**Finding the strain along [100] under uniaxial stress at which Au2PdPt (P2/m) reaches a given volume per atom**

Here it is shown how the strain along [100] under uniaxial stress can be found at which the volume per atom of Au2PdPt (P2/m) equals 16.294 Å³ to within 0.006 Å³. Each run is a calculation with PET-MAD-S 1.6 in UPET 0.3.1. For this question, the settings at which runs can be carried out are -1.5, -0.75, 0, +0.75 and +1.5 %, and no others.

The first run is made at 0 %, and a value of 16.276 Å³ is obtained. A value that is too low has been obtained. As stretching a crystal usually gives it more volume, the next run is made at +1.5 %. This run yields 16.334 Å³. A linear estimate from the last two runs puts the target at about +0.47 %. Since the nearest setting that can be used is +0.75 %, the next run is made there. It gives 16.305 Å³. No available setting gives a result within the tolerance. The target, 16.294 Å³, falls between the results of 0 % and +0.75 %, which are adjacent settings. Of these, +0.75 % comes closest, with 16.305 Å³. If a straight line is drawn between the two results, it meets the target at roughly +0.47 %.